This section follows a search among 11 crystals that contain gallium for an effective electron mass of 0.116 mₑ, within 0.010 mₑ, in which the candidates are calculated one at a time with rSCAN in GPAW. It should be said that the structures were not relaxed in these calculations but had been relaxed beforehand with r2SCAN.

For each of the candidates, the band gap has been determined in previous calculations. The values are as follows.

<table>
<tr><th>candidate</th><th>structure</th><th>band gap (eV)</th></tr>
<tr><td>AlGa2In3P6</td><td>Pm</td><td>1.6</td></tr>
<tr><td>Ga4In2As3P3</td><td>Cm</td><td>0.9</td></tr>
<tr><td>Ga4SbAs3</td><td>Pmm2</td><td>0.5</td></tr>
<tr><td>AlGaIn2As4</td><td>P-42m</td><td>0.7</td></tr>
<tr><td>Al2Ga6AsP7</td><td>P3m1</td><td>1.6</td></tr>
<tr><td>Al2Ga2SbAs3</td><td>Pmm2</td><td>0.8</td></tr>
<tr><td>AlGa3Sb2P2</td><td>Cm</td><td>0.4</td></tr>
<tr><td>GaF3</td><td>R-3c</td><td>5.9</td></tr>
<tr><td>YGa5N6</td><td>P-3m1</td><td>1.0</td></tr>
<tr><td>Ga2CdSe4</td><td>I-4</td><td>1.9</td></tr>
<tr><td>Ga5As3P2</td><td>Imm2</td><td>1.4</td></tr>
</table>

Earlier results for crystals that contain gallium show that those with a larger band gap mostly have a larger effective electron mass as well, and this guides the choice among the candidates. The first candidate is YGa5N6, whose effective electron mass comes out as 0.270 mₑ. As the last result is too high, we move to AlGa3Sb2P2, whose band gap is smaller at 0.4 eV, and obtain 0.121 mₑ. With this value inside the tolerance, the crystal in question has been found.